# On the biaxial strain in the (0001) plane required for a given volume per atom of MoN (P6_3/mmc)

For MoN (P6_3/mmc), the biaxial strain in the (0001) plane is sought at which the volume per atom comes to 10.121 Å³, within 0.010 Å³. Each run is a calculation with SevenNet-l3i5 in SevenNet. The set of settings at which calculations were possible is limited to -0.8, 0, +0.8 and +1.6 %.

The search begins at +1.6 %, where the value obtained is 10.409 Å³. Given that the present result is too high, and given that stretching a crystal usually gives it more volume, the appropriate next setting is +0.8 %. It gives 10.313 Å³.

Drawing a straight line through the two most recent results suggests about -0.80 %. The run is therefore made at -0.8 %, the nearest available setting, and yields 10.115 Å³. This value meets the target of 10.121 Å³ within the tolerance, so no further runs are required.